# Identifying a candidate with the required density among crystals of space group R3 that contain oxygen

Using VASP 6.6.1 with PBEsol, the density is calculated for candidates from 10 crystals of space group R3 that contain oxygen, one at a time, until one reaches 8.620 g/cm³ within 0.100 g/cm³. Each candidate's mean atomic mass is known beforehand and is given in the table below.

| candidate | mean atomic mass (u) |
|---|---|
| WSn3Pb3O12 | 71.24 |
| Y2AlGa3In2O12 | 41.78 |
| TiMn2SnO6 | 37.24 |
| LuAl3O6 | 35.19 |
| Li2TiWO6 | 34.16 |
| CrFeBi2O6 | 62.18 |
| ScAl2BiO6 | 40.39 |
| Y3Sc2In3O12 | 44.65 |
| NaLiVBiO6 | 38.58 |
| Li2TaBiO6 | 49.98 |

In earlier work on crystals of space group R3 that contain oxygen, those with a higher mean atomic mass were mostly found to have a higher density. Candidates are picked with this in mind.

1. First to be calculated is Li2TaBiO6, with a density of 7.514 g/cm³.
2. Since the result is below the target, CrFeBi2O6 is chosen next for its higher mean atomic mass of 62.18 u. Its result is 8.643 g/cm³.

This is the crystal that was sought, and the search ends here.